The aim here is to find the biaxial strain in the (001) plane at which YAl3O6 (C2/m) has a mean nearest-neighbour distance of 1.8211 Å, within 0.0010 Å. The mean nearest-neighbour distance was calculated with r2SCAN in VASP. The setting can take only the values -3.6, -2.4, -1.2 and 0 %, and no other values were available for the calculations.

The search begins at 0 %, with a result of 1.8297 Å.

Our value is too high. We know that stretching a crystal usually moves its atoms apart, so the next setting to try is -2.4 %, and it yields 1.8124 Å.

Fitting a straight line to the last two points gives an estimate of about -1.2 %. The next run is at the nearest available setting, -1.2 %, and gives 1.8210 Å.

This value is close enough to the target of 1.8211 Å, and no further runs are needed.